Which of 12 crystals of two elements has an effective hole mass of 0.4 mₑ, within 0.1 mₑ? Candidates are calculated one after another with PBEsol, run in FLEUR MaX-R8.1. A separate PBE relaxation preceded these calculations. Values of band gap from earlier calculations are given for each candidate in the table below.

| candidate | band gap (eV) |
|---|---|
| ZnSe (wurtzite) | 1.06 |
| NaF (CsCl type) | 5.55 |
| AlP (wurtzite) | 1.85 |
| Si9Sn (I-4) | 0.52 |
| KI (CsCl type) | 3.14 |
| GaP (zinc blende) | 1.50 |
| GaN (zinc blende) | 1.50 |
| MgCl2 (rutile) | 4.36 |
| SiGe (zinc blende) | 0.51 |
| Al4C3 (R-3m) | 1.26 |
| NaBr (CsCl type) | 2.80 |
| Gd2O3 (P-3m1) | 2.88 |

Among crystals of two elements, a larger band gap has mostly gone with a larger effective hole mass in earlier results. The choice is guided by this.

For Gd2O3, taken first, the effective hole mass is 1.0 mₑ.

Too high. Next comes GaN, whose band gap is smaller (1.50 eV). Result: 0.3 mₑ.

The target of 0.4 mₑ is met by this crystal. The search is complete after two runs.